I wanted one of 12 crystals of space group P2 with a formation energy of −2.0269 eV/atom, within 0.0700 eV/atom. The candidates were calculated one by one with PBE in GPAW. The table below lists the mean nearest-neighbour distance of each candidate, as known from earlier calculations.

```
candidate,mean nearest-neighbour distance (Å)
TiVWGe6,2.628
TaVMoSi6,2.523
InCu3O2,1.946
SiSnS4,2.231
SiGe2PbO8,1.860
Ti2TaSi4Ge2,2.592
SnSiO4,1.728
InGeBiTe4,2.844
HfSiGeO6,1.715
GeSn,2.806
WSiGeS6,2.186
BaCaAl7Ga,2.808
```

Among crystals of space group P2, the earlier data show mean nearest-neighbour distance and formation energy mostly rising together: a larger mean nearest-neighbour distance usually means a higher formation energy. The choice of candidates follows that.

I started with Ti2TaSi4Ge2, which gives −0.4658 eV/atom. That's too high, so next is a crystal with a smaller mean nearest-neighbour distance: SnSiO4, at 1.728 Å. It gives −1.9922 eV/atom. This crystal fits −2.0269 eV/atom, which means the search is over after two runs.